SiGe5N8 (R-3m): setting minimum direct gap by strain along [1-100] under uniaxial stress

This search looks for the strain along [1-100] under uniaxial stress at which the minimum direct gap of SiGe5N8 (R-3m) comes to 2.133 eV, to within 0.020 eV. LDA calculations, run in CP2K. The grid of settings is fixed at -3.6, -2.4, -1.2 and 0 %, so every run has to use one of these.

Run 1: 0 %, result 2.206 eV. Run one sat at the edge of the available settings and came out too high. With one side left to search, −2.4 % is next. Result: 1.999 eV. The last two runs put the target at about −0.8 % on a straight line. The closest setting, −1.2 %, gives 2.120 eV. This result is close enough to 2.133 eV, and the search ends.